We look for the biaxial strain in the (001) plane that gives Li2O (antifluorite) a band gap of 4.80 eV, within 0.01 eV. Each run is a PBE calculation in Quantum ESPRESSO. Runs were possible at a fixed set of settings only. These were 0, +1.2, +2.4 and +3.6 %.

A first calculation at 0 % gives 4.99 eV. A value that is too high at an end of the range leaves just one direction to go. So the search moves to +1.2 %. This run gives 4.90 eV. A straight line through the last two runs hits the target at about +2.5 %. The nearest available setting is +2.4 %. It gives 4.81 eV. That meets the target of 4.80 eV. The answer is +2.4 %, with 4.81 eV, found after three runs.